## Adjusting biaxial strain in the (0001) plane to set the minimum optical phonon frequency of SiGe (R-3m)

The aim was a minimum optical phonon frequency of 137.7 cm⁻¹ for SiGe (R-3m), with a tolerance of 0.5 cm⁻¹, reached by varying the biaxial strain in the (0001) plane. All runs were done in LAMMPS at the Tersoff level. Runs were available for -2, -1, 0, +1 and +2 %, and only for these.

The first run, at -2 %, gave 147.8 cm⁻¹. With the first run at the end of the range and its value too high, only one direction was left to search. The run at -1 % followed and returned 145.2 cm⁻¹. A straight line through the last two runs reached the target at about +1.9 %. The nearest available setting was +2 %, which gave 137.5 cm⁻¹. This lay close enough to 137.7 cm⁻¹, and the search was ended after three runs.